For HfTi3Si4 (Pm), runs with PET-OMat-S in UPET 0.3.1 search for the strain along [010] under uniaxial stress that brings the mean nearest-neighbour distance to 2.520 Å, within 0.001 Å. Runs are possible only at 0, +1, +2 and +3 %.

With 0 % as the starting point, the value is 2.512 Å.

Next is +2 %, chosen because stretching a crystal usually moves its atoms apart and the value so far is too low. It gives 2.527 Å.

A straight line through the last two runs reaches the target at about +1.1 %. The nearest available setting, +1 %, gives 2.520 Å.

This falls within the tolerance, so the search for 2.520 Å ends with three runs.

All runs described above are listed below in the order in which they were made.

```
strain (%)  mean nearest-neighbour distance (Å)
0                                         2.512
2                                         2.527
1                                         2.520
```